Calculations with MACE-MPA-0 in MACE are used to find out at which biaxial strain in the (110) plane the mean nearest-neighbour distance of KTi2PC (P4mm) equals 2.292 Å, within 0.001 Å. Only the following settings are available for runs: -2.25, -1.5, -0.75 and 0 %.

We begin at 0 % and obtain 2.298 Å. The value so far is too high. Since stretching a crystal usually moves its atoms apart, the next setting should be -1.5 %. The run at -1.5 % gives 2.286 Å.

From a straight line through the last two points we estimate -0.75 %. The closest setting available is -0.75 %, giving 2.292 Å. That is within the tolerance, and the search is complete.